### On the transverse speed of sound of crystals of space group P2/m and the choice of a crystal with a set value

The question is which of 16 crystals of space group P2/m has a transverse speed of sound of 2.67 km/s, within 0.10 km/s. The transverse speed of sound is calculated with PET-OMat-S in UPET 0.3.1, one candidate at a time.

The candidates and their volume per atom, as known from earlier calculations, are set out below.

| candidate | volume per atom (Å³) |
|---|---|
| Al3Co2Ag | 13.5 |
| Co5Pt | 11.8 |
| PdPtTe2S2 | 22.9 |
| Nb2VRe | 16.2 |
| Mn3Co2Ni4Pt3 | 12.7 |
| HfNb2VN4 | 10.7 |
| TiTaAg2 | 17.5 |
| FeSeS | 15.2 |
| Fe3Co3Ni2 | 11.2 |
| Zr2Hf3CrN6 | 11.4 |
| FeNi2 | 11.1 |
| HfWMo2N4 | 10.5 |
| TiNb3O8 | 11.9 |
| VCrW2N4 | 9.4 |
| CrCoSb4 | 21.4 |
| Ni4Hg3Sn3 | 18.3 |

In earlier results for crystals of space group P2/m, the transverse speed of sound mostly falls as the volume per atom rises, and this relation guided which candidate came next. Starting with Co5Pt, the calculation gives a transverse speed of sound of 2.88 km/s. The result lies above the target, and the search moves to a larger volume per atom. For Mn3Co2Ni4Pt3 (12.7 Å³) the calculation yields 2.64 km/s. Its result meets the target of 2.67 km/s within the tolerance, which identifies it as the crystal sought.